**Which of the crystals of space group R-3c meets the band gap requirement**

Among 12 crystals of space group R-3c, the task is to find one with a band gap of 2.0 eV, within 0.3 eV. The band gap is calculated with GLLB-SC in GPAW 26.7.0, one candidate at a time. The structures used here come from an earlier relaxation with PBE. The table below lists the mean atomic mass of each candidate, which is already known.

| candidate | mean atomic mass (u) |
|---|---|
| InF3 | 43.0 |
| GaF3 | 31.7 |
| ScF3 | 25.5 |
| NaNO3 | 17.0 |
| Al2O3 | 20.4 |
| CdCO3 | 34.5 |
| Al2S3 | 30.0 |
| Y2O3 | 45.2 |
| AlCl3 | 33.3 |
| NbCuO3 | 40.9 |
| WO3 | 58.0 |
| MgCO3 | 16.9 |

Among crystals of space group R-3c, a higher mean atomic mass has mostly gone together with a smaller band gap in earlier results, and the search uses this to choose the next candidate.

Starting with Al2O3, the calculated band gap is 9.2 eV. The result is above the target. We therefore move to a crystal with a higher mean atomic mass, namely WO3 (58.0 u), which gives 2.1 eV. The result lies within the tolerance, which makes this the crystal the search set out to find.